The strain along [100] under uniaxial stress at which WMoO6 (P4/n) reaches a target minimum direct gap

At which strain along [100] under uniaxial stress does the minimum direct gap of WMoO6 (P4/n) reach 2.267 eV, within 0.020 eV? This is answered by calculations with HSE06@PBE in GPAW. Lattice and atomic positions were taken from an earlier relaxation carried out with PBE. The possible settings for a run are limited to -2.25, -1.5, -0.75 and 0 %, so the answer has to be found among these values.

A first calculation at 0 % returns 2.157 eV. At the outer end of the range, the first run fell short of the target. This leaves one direction open, and the protocol continues with -1.5 %. The value obtained there is 2.379 eV. A straight line through the last two runs reaches the target at about -0.74 %. The nearest available setting is -0.75 %, which gives 2.261 eV. This value satisfies the tolerance, so the protocol stops at this point.